The task is to find a crystal with a surface energy of 0.66 J/m², within 0.04 J/m², among 14 films that contain magnesium. The surface energy of each candidate is computed separately with PET-OMAD-S in UPET. Earlier calculations give the following values of mean nearest-neighbour distance for the candidates.

```
candidate	crystal structure	film	mean nearest-neighbour distance (Å)
MgPbS2(010)	Pmmn	17.1 Å	2.62
MgZn3SeS3(11-20)	R3m	9.9 Å	2.31
MgS2(11-20)	R-3m	7.9 Å	2.23
MgHg4Te5(100)	I-4m2	6.9 Å	2.77
MgTaNbO6(100)	P-42_1m	7.1 Å	1.91
MgInBr3(001)	Pnma	22.7 Å	2.73
MgHg4S5(11-20)	R3m	8.4 Å	2.45
MgC2(001)	I4/mmm	14.1 Å	1.57
Mg2Zn3S5(11-20)	R3m	3.9 Å	2.28
MgSiN2(100)	Pna2_1	10.6 Å	1.78
MgZn4Te5(11-20)	R3m	8.8 Å	2.61
MgSiAs2(110)	I-42d	10.5 Å	2.39
MgHfIn2O6(11-20)	P-3m1	5.2 Å	2.05
MgZnSe2(11-20)	P3m1	10.2 Å	2.44
```

The choice is guided by a trend seen in earlier results for films that contain magnesium: a larger mean nearest-neighbour distance mostly comes with a lower surface energy.

We begin with MgHfIn2O6(11-20) and obtain 1.03 J/m².

The value exceeds the target, so the choice moves to a larger mean nearest-neighbour distance. MgZn3SeS3(11-20) (2.31 Å) gives 0.45 J/m².

Drawing a straight line through the last two points gives a target mean nearest-neighbour distance of about 2.22 Å. The candidate closest to this is MgS2(11-20), with 2.23 Å. It yields 0.63 J/m².

This crystal is the one sought, and the search ends.